Among 8 films with (001) faces that contain tin, we look for a work function of 4.290 eV with a tolerance of 0.009 eV. The work function of each candidate is calculated with PBE in VASP, one at a time. Earlier calculations give the mean nearest-neighbour distance of each candidate, as listed below.

```
candidate	crystal structure	film	mean nearest-neighbour distance (Å)
Ni3Sn4(001)	C2/m	10.2 Å	2.5740
Ti3AlGaSn(001)	–	14 Å, Sn at the surface	2.7642
Ni3CuSiSn(001)	–	13 Å, Si at the surface	2.4459
BaSn(001)	Cmcm	9.4 Å	3.3119
AuSn4(001)	Ccce	13.1 Å	2.8384
Ni3CuSn2(001)	Immm	12.8 Å	2.5449
NiCu2Sn(001)	Cmcm	4.3 Å	2.5414
SnO2(001)	I4_1/amd	20.8 Å	2.0887
```

Earlier results for films with (001) faces that contain tin show that those with a larger mean nearest-neighbour distance mostly have a smaller work function. This rule guides the choice of the next candidate.

We start with Ni3CuSiSn(001), which gives 4.426 eV. This is too high, so the next candidate should have a larger mean nearest-neighbour distance. We take Ni3CuSn2(001), whose mean nearest-neighbour distance is 2.5449 Å. It gives 4.414 eV. The value exceeds the target, so a crystal with a larger mean nearest-neighbour distance comes next. For Ti3AlGaSn(001), with 2.7642 Å, the result is 4.205 eV. Linear estimate from the last two results: mean nearest-neighbour distance about 2.6750 Å. The nearest remaining candidate, Ni3Sn4(001) at 2.5740 Å, gives 4.273 eV. No crystal was found. To see why the search stops, compare two facts. First, the results so far and the search rule require a mean nearest-neighbour distance between 2.5449 Å and 2.5740 Å. Second, none of the candidates not yet tried lies in that range. The result nearest to the range was 4.273 eV, for Ni3Sn4(001).